# Which pressure yields the wanted lattice parameter b in Ti2Al5Ni (P2)

At what pressure does the lattice parameter b of Ti2Al5Ni (P2) reach 5.41 Å, within 0.01 Å? Calculations with LDA in SIESTA 5.4.2 answer this. The available settings are 0, 4, 8 and 16 GPa. No others can be computed.

The first run, at 0 GPa, gives 5.50 Å. The result is too high, and pressure usually shortens the lattice parameters. So 8 GPa is the next setting. It yields 5.41 Å. That is within the tolerance, so no further run is needed. Total: two runs.